## Matching a target density of states near the Fermi level across crystals that contain ruthenium

For 14 crystals that contain ruthenium, LAK calculations in VASP 6.6.1 determine the density of states near the Fermi level one crystal at a time until one matches 0.68 states/eV per atom within 0.03 states/eV per atom. Before these calculations, we relax all crystal structures with PBEsol.

We already know the mean atomic mass of every candidate, as the following table shows.

| candidate | structure | mean atomic mass (u) |
|---|---|---|
| RuMo2 | I4/mmm | 97.66 |
| NiPtRu2 | C2/m | 113.98 |
| RuWO5 | I4mm | 52.13 |
| ZnRuAs2 | R3m | 79.07 |
| TaRuPb2O6 | Pmm2 | 79.24 |
| Co2RuSi6 | Immm | 43.05 |
| Ru3Mo3SiGe2 | P-6 | 84.93 |
| NbRu2N3 | I4/mmm | 56.18 |
| KScRu2O6 | P4/mmm | 38.22 |
| FeRu2Sn | Heusler | 94.17 |
| TiNiRuSi2 | I-4m2 | 52.76 |
| CoPdRuSi6 | Imm2 | 48.33 |
| NiRu2Mo | P2/m | 89.20 |
| TiCuRuW | P4mm | 99.08 |

Earlier results for crystals that contain ruthenium show that those with a higher mean atomic mass mostly have a higher density of states near the Fermi level. This guides the choice among the candidates.

NiRu2Mo comes first and gives a density of states near the Fermi level of 1.03 states/eV per atom. The result exceeds the target. We pick NbRu2N3, with a lower mean atomic mass of 56.18 u, and obtain 0.38 states/eV per atom. The last two results, joined by a straight line, point to a mean atomic mass of about 71.42 u. Of the candidates left, ZnRuAs2 lies closest with 79.07 u. It gives 0.66 states/eV per atom. That matches the target of 0.68 states/eV per atom within the tolerance, and the search ends after three runs.